The aim was to find the biaxial strain in the (100) plane at which the mean nearest-neighbour distance of NbSnSe2S2 (P2/m) reached 2.5169 Å, within 0.0004 Å. Calculations with LDA in SIESTA 5.4.2 were used. Runs were possible only at -2.4, -1.6, -0.8 and 0 %.

Run 1 was made at 0 % and gave 2.5217 Å. It is known that stretching a crystal usually moves its atoms apart. Because the current value was too high, −1.6 % was chosen next. It gave 2.5168 Å.

As this lay within the tolerance, the search stopped here, having used two runs. An interpolation between the runs placed an exact value of 2.5169 Å at about −1.567 %.